This search varies the thickness of a film with (101) faces for TiAl (P4/mmm). The target is a density of states near the Fermi level of 1.64 states/eV per atom, give or take 0.02 states/eV per atom. The calculations use LDA in FLEUR. Structure relaxation was done separately, with r2SCAN. Calculations can be done for 4.6, 6.9, 9.2 and 11.5 Å and for no other setting.

The search begins with a run at 9.2 Å, which gives 1.27 states/eV per atom.
This is too low. One run does not show which way to go. A second run at 6.9 Å gives 1.30 states/eV per atom.
Not far enough yet. Continuing in the same direction to 4.6 Å gives 1.64 states/eV per atom.
The result lies within the tolerance. No further runs are needed.